To determine at which biaxial strain in the (0001) plane the minimum direct gap of SiC (P6_3mc) comes to 3.30 eV (within 0.01 eV), we performed a series of LDA calculations with GPAW. The geometries were taken from earlier relaxations performed with PBEsol. Runs can be carried out only at -2.4, -1.6, -0.8 and 0 %, with no intermediate settings.

We began at 0 %, which yields 3.40 eV. With the first run placed at one end of the range of settings and its result too high, all remaining candidates lie on a single side. Among them, -1.6 % comes next, and it gives 3.34 eV.

A straight line through the last two runs reaches the target at about -2.67 %. The nearest available setting is -2.4 %, which gives 3.30 eV. The result lies close enough to 3.30 eV to fall within the tolerance, and no further runs are needed.

The following table gathers the complete set of runs from the preceding discussion, ordered as they were made.

```
strain (%)  minimum direct gap (eV)
0                              3.40
-1.6                           3.34
-2.4                           3.30
```